The biaxial strain in the (001) plane is sought at which the mean nearest-neighbour distance of ZnCr2O4 (I4_1/amd) comes to 1.975 Å (tolerance 0.001 Å). Method: PBEsol in VASP. Only the settings 0, +0.75, +1.5 and +2.25 % are available for runs.

At 0 %: 1.961 Å. The current value is too low. As stretching a crystal usually moves its atoms apart, +1.5 % is the setting to try next. It gives 1.971 Å.

A straight line through the last two runs reaches the target near +2.10 %. The nearest available setting, +2.25 %, gives 1.975 Å. This is within the tolerance of the target, so the search ends.